Which of 11 crystals of four elements reaches a volume per atom of 10.7 Å³, within 0.6 Å³? We answer this with MACE-MPA-0 in MACE 0.3.16, calculating one candidate at a time. The mean atomic mass is available in advance for every candidate and appears in the table below.

```
candidate	mean atomic mass (u)
AlInCu2S4 (P-3m1)	50
Mg2Hg2SeS3 (R3m)	78
Mg2SiSnN4 (C2)	31
Sr2TiIrO6 (P4/mmm)	51
ScAl2BN4 (P3m1)	21
Mg2In2HgSn (Pm)	100
CsNaCd8Bi6 (Pmmm)	144
Na2ZnGeO4 (Pmm2)	31
KNa2AuO2 (Imm2)	52
CoPtSiGe (Pm)	89
KYTi2O6 (P4/mmm)	32
```

In earlier results, crystals of four elements whose mean atomic mass is higher mostly show a volume per atom that is larger. The choice of candidates relies on this. First, we calculate CoPtSiGe and obtain 14.2 Å³. The result exceeds the target. We pick Mg2Hg2SeS3, with a lower mean atomic mass of 78 u, and obtain 26.1 Å³. The rule of thumb fails for Mg2Hg2SeS3, whose result moves away from the target. Other factors besides the mean atomic mass matter. Since the value is too high, we move to a lower mean atomic mass and calculate ScAl2BN4 (21 u), which yields 10.4 Å³. This crystal reaches the target of 10.7 Å³ within the tolerance, and the search stops.